Using r2SCAN+rVV10 in VASP, we calculate the formation energy of 11 crystals of space group Cm one by one until one reaches -0.5101 eV/atom, within 0.0500 eV/atom. The following table collects the volume per atom of the candidates from earlier calculations.

| candidate | volume per atom (Å³) |
|---|---|
| Cd3GeO4 | 13.63 |
| GaBi2SbTe6 | 33.01 |
| YSc4InN6 | 12.16 |
| MoTeSe | 23.31 |
| CdSn5O6 | 16.87 |
| GeBiSbTe4 | 32.45 |
| GeSn2Se3S3 | 23.57 |
| Al3B4N7 | 10.69 |
| Sn3Sb6Te11Se | 32.29 |
| Y3Sc2In3N8 | 13.05 |
| ZnCd3Se2S2 | 25.25 |

Within crystals of space group Cm, the formation energy has mostly been higher where the volume per atom is larger, according to earlier results. This rule, limited to crystals of space group Cm, steers the choice of candidates.

The first candidate is Cd3GeO4, with a formation energy of -1.2357 eV/atom. That is too low, so the next candidate has a larger volume per atom: GeSn2Se3S3, with 23.57 Å³. It gives -0.3944 eV/atom. Joining the last two results by a straight line, the target falls at a volume per atom of roughly 22.20 Å³. Among those left, MoTeSe with 23.31 Å³ is nearest, and its result is -0.5055 eV/atom. That is within the tolerance of the target, and this crystal is the one we wanted.